We look for the pressure that brings the minimum direct gap of KLaZr2O6 (Pmm2) to 4.003 eV, within 0.007 eV, using r2SCAN calculations in VASP 6.6.1. Structures had been relaxed with PBEsol before these calculations. Only the settings 0, 2, 4, 6 and 8 GPa are available for runs.

A first run at 0 GPa yields 4.039 eV. An extreme setting was tried first, and its value is too high. The search therefore moves to the remaining side, starting with 2 GPa, which yields 4.002 eV. This lies within the tolerance of the target, so no further run is needed. Total: two runs. By interpolation, the setting for exactly 4.003 eV is about 1.95 GPa.